### Share of Zn replaced by Cd needed to reach a target maximum zone-centre vibration frequency in Zn4SeS3 (Amm2)

For Zn4SeS3 (Amm2), the question is which share of Zn replaced by Cd gives a maximum zone-centre vibration frequency of 401 cm⁻¹, within 9 cm⁻¹. Calculations with Stillinger-Weber, run in LAMMPS, are used to answer it. The data set covers the settings 0, 25, 50, 75 and 100 % and no others.

A first calculation at 100 % yields 374 cm⁻¹. Run one used an extreme setting and fell short of the target. With only one direction left to try, 50 % came next and gave 436 cm⁻¹. Drawing a straight line through the last two points gives about 78 % for the target. The nearest setting we can use is 75 %. It gives 417 cm⁻¹. The target of 401 cm⁻¹ lies between the results for 75 % and 100 %, which are neighbouring settings, but neither result is within the tolerance. The closer of the two is 75 %, at 417 cm⁻¹. A straight line between the two results reaches the target at about 84 %.